For HgTe (zinc blende), we look for the pressure that brings the shortest interatomic distance to 2.566 Å, to within 0.020 Å, using PBEsol calculations in the unnamed code. The available settings are limited to -2, -1, 0, 0.9, 2.1, 4.5, 9, 15, 22.5 and 30 GPa.

We start at 2.1 GPa, which gives 2.777 Å. The value so far is too high. Since pressure usually brings the atoms closer together, the next run uses 15 GPa, which gives 2.630 Å.

A linear estimate from the last two runs points to about 20.62 GPa. The closest setting we can use is 22.5 GPa, and it gives 2.578 Å. This is close enough to 2.566 Å, and the search ends.